The aim is to find the share of Al replaced by In at which Zn2Al3GaO8 (R-3m) has a shear modulus of 79.0 GPa, to within 2.0 GPa. Calculations use MACE-MPA-0+D3(BJ) in MACE. Runs are possible only at 0, 33.3, 66.7 and 100 %, so the answer is limited to these settings.

Starting from 0 %, the calculation returns 92.9 GPa. Run one was made at the edge of the available settings. Its value was too high, which leaves settings on one side only. Setting 66.7 % comes next and gives 70.4 GPa. The straight line through the last two results meets the target at roughly 41 %. Running at the nearest setting, 33.3 %, gives 78.7 GPa. That meets the target of 79.0 GPa within the tolerance. The search ends after three runs.

The table below lists all runs described above, in the order in which they were made.

```
share replaced (%),shear modulus (GPa)
0,92.9
66.7,70.4
33.3,78.7
```